**The biaxial strain in the (100) plane at which TaVO5 (Pmn2_1) attains a specified band gap**

The aim is to find the biaxial strain in the (100) plane at which TaVO5 (Pmn2_1) attains a band gap of 1.674 eV (tolerance 0.005 eV). Calculations with PBE in the unnamed code are used to answer this. Calculations are available only at the following settings: -3, -1.5, 0, +1.5 and +3 %.

The run at +1.5 % returns 1.762 eV. A second run is needed to find the direction, the first value being too high. It is made at +3 % and gives 1.821 eV. The change moved away from the target. The next run is therefore made on the opposite side, at 0 %, and yields 1.717 eV.

The straight line through the previous two results meets the target at about −1.2 %. Taking the nearest available setting, −1.5 %, the value obtained is 1.688 eV. Because the previous step fell short, the search proceeds further, to −3 %. The value obtained is 1.675 eV. The value is sufficiently close to the target of 1.674 eV, and the search is complete after five runs.